# Tuning the volume per atom of BaSn2PbO6 (I-42m) by biaxial strain in the (001) plane

The aim was to find the biaxial strain in the (001) plane at which BaSn2PbO6 (I-42m) has a volume per atom of 14.943 Å³, to within 0.050 Å³, using SevenNet-0 calculations in SevenNet. The available runs are restricted to -3, -1.5, 0, +1.5 and +3 %, and intermediate settings were not computed.

Starting at 0 %, we obtain 14.364 Å³. The value so far is too low, and since stretching a crystal usually gives it more volume, the next run moved to +1.5 %, which gave 14.629 Å³.

The last two runs, joined by a straight line, suggest roughly +3.3 %, and the nearest setting we could use, +3 %, yields 14.915 Å³. This is within the tolerance, which ends the search after three runs.